Which of the crystals of three elements has the wanted formation energy

Which of 12 crystals of three elements has a formation energy of -1.41 eV/atom, within 0.10 eV/atom? We calculate the formation energy for one candidate at a time, using SevenNet-l3i5 in SevenNet 0.13.0. Below is the mean nearest-neighbour distance of each candidate. These numbers are from earlier calculations.

\begin{tabular}{lrr}
\hline
candidate & structure & mean nearest-neighbour distance (Å) \\
\hline
K2CuF4 & C2/m & 2.202 \\
Co2NiPt12 & I4/m & 2.721 \\
MgIn2N2 & R-3m & 2.265 \\
ZrHfO4 & C2/m & 2.075 \\
GaSnBr5 & Immm & 2.637 \\
Co12Pd3Ir & P-6m2 & 2.485 \\
Sc3InO6 & R3 & 2.088 \\
CdPbTe2 & R3m & 2.944 \\
Nb6HgSn & Pm-3 & 2.711 \\
Cu2AgSn & Heusler & 2.761 \\
CoNi2Ru & F-43m & 2.467 \\
V4P2C & P-62m & 2.135 \\
\hline
\end{tabular}

The choice was guided by earlier results for crystals of three elements. In that group, those with a larger mean nearest-neighbour distance mostly have a higher formation energy.

The search begins with V4P2C. Its formation energy is -0.80 eV/atom. That value is too high. We move to a smaller mean nearest-neighbour distance and take ZrHfO4, whose mean nearest-neighbour distance is 2.075 Å. The result is -3.45 eV/atom. Fitting a straight line to the last two results, we expect the target at a mean nearest-neighbour distance of about 2.121 Å. The best match left is Sc3InO6, with 2.088 Å. This gives -3.02 eV/atom. After three runs, the search did not find the wanted crystal. Its mean nearest-neighbour distance should lie between 2.088 Å and 2.135 Å, given the search rule and the results so far. We have no untried candidate with a mean nearest-neighbour distance in that range. Of the crystals we tried, V4P2C came closest, with -0.80 eV/atom.